To find which of 13 crystals of three elements reaches an estimated Vickers hardness of 11.8 GPa within 0.5 GPa, we ran PBEsol calculations in the unnamed plane-wave code, one candidate at a time. The bulk modulus of each candidate was already known from earlier calculations and is listed below.

\begin{tabular}{lr}
\hline
candidate & bulk modulus (GPa) \\
\hline
Al4AsP3 (Cm) & 83 \\
In2AsN (P-4m2) & 84 \\
Ge2SiN4 (Cc) & 216 \\
In6Sb5P (Pmm2) & 46 \\
Ga2In3P5 (Imm2) & 73 \\
GaInAs2 (P3m1) & 60 \\
Al5Sb4As (I-4) & 57 \\
GaIn2Sb3 (I-4m2) & 45 \\
Al5AsP4 (I-4) & 84 \\
Ga3In2N5 (I-4m2) & 164 \\
Al5GaN6 (P31m) & 199 \\
GeSn2C (P-4m2) & 78 \\
GeSn2N4 (I-42d) & 106 \\
\hline
\end{tabular}

Earlier results had shown that, for crystals of three elements, the bulk modulus and estimated Vickers hardness mostly rise together, a higher bulk modulus going with a higher estimated Vickers hardness. This informed the choice. The search began with GaInAs2. Its estimated Vickers hardness was 4.7 GPa. The result fell short of the target, so we went to Ga3In2N5, whose bulk modulus of 164 GPa is higher. It gave 11.8 GPa. This crystal met 11.8 GPa, which ended the search after two runs.